## Selection of a crystal with a given band gap from crystals that contain carbon

Among 15 crystals that contain carbon, a crystal with a band gap of 8.152 eV (tolerance 0.200 eV) is sought. Each candidate is calculated separately with B3LYP in VASP. The geometries are those obtained from an earlier relaxation with PBEsol.

For guidance, the previously known mean atomic mass of each candidate is listed.

```
candidate  structure  mean atomic mass (u)
CaCO3           R-3c                    20
CaCdC2O6         R-3                    27
Si2CO6          C222                    18
SnC         wurtzite                    65
CsLuScAsC       Pmm2                    88
CuSeCN           R3m                    42
CdCO3           R-3c                    34
KC              Immm                    26
Ca3TeC         Pm-3m                    52
TiC2O6          C222                    19
SnC           P6_3mc                    65
CsLuScAsC     P4_2mc                    88
TiSiC2          P3m1                    25
KSrCO3F        P-6m2                    29
GeSiC2        P6_3mc                    31
```

The choice is guided by earlier results for crystals that contain carbon: in these, the band gap is mostly smaller where the mean atomic mass is higher. The search begins with SnC (wurtzite), which gives 2.257 eV. The value is too low. Si2CO6, with its lower mean atomic mass of 18 u, is calculated next and yields 8.051 eV. This crystal is the one sought, and the search ends.